For HfGeO4 (Cmmm), I searched for the biaxial strain in the (001) plane that gives a minimum direct gap of 1.512 eV within 0.005 eV, using WC in FLEUR. Structures were not relaxed at this level but taken from an r2SCAN relaxation. The setting can only take the values 0, +1, +2 and +3 %.

First run, at 0 %: 1.613 eV. Result of the first run is too high, and it was taken at the outermost setting. The search therefore continues on the only side left, with +2 %, giving 1.543 eV. The last two runs, joined by a straight line, reach the target at roughly +2.9 %. At +3 %, the nearest possible setting, the result is 1.515 eV. That is close enough to 1.512 eV to be within the tolerance, so no further runs are needed.